Among 12 crystals of space group Imm2 that contain sulfur, we searched for one with a formation energy of -0.1799 eV/atom to within 0.0300 eV/atom. Each candidate was calculated in turn with PET-MAD-S 1.6 as implemented in UPET.

The table below lists the volume per atom of each candidate, taken from earlier calculations.

```
candidate    volume per atom (Å³)
Zn2CdSeS2                   22.40
In4Cu4Se7S                  24.12
Hg3Se2S                     28.53
Cd5Te4S                     33.02
Be4CdSe4S                   18.59
SnPb4Te3SeS                 32.00
Zn3Se2S                     21.64
Hg5Te4S                     33.47
Au2SnS3                     23.69
Be4SnSe4S                   19.55
Sc4Cu4Se7S                  23.73
Zn3Hg2SeS4                  22.64
```

Among crystals of space group Imm2 that contain sulfur, a larger volume per atom mostly goes with a higher formation energy, according to earlier results. We use this to guide the search.

Zn3Se2S was calculated first and gave a formation energy of -0.9173 eV/atom. To raise the result, the next candidate needed a larger volume per atom. Hg5Te4S, with 33.47 Å³, gave -0.2006 eV/atom. It is therefore the crystal that was looked for. The search required two runs.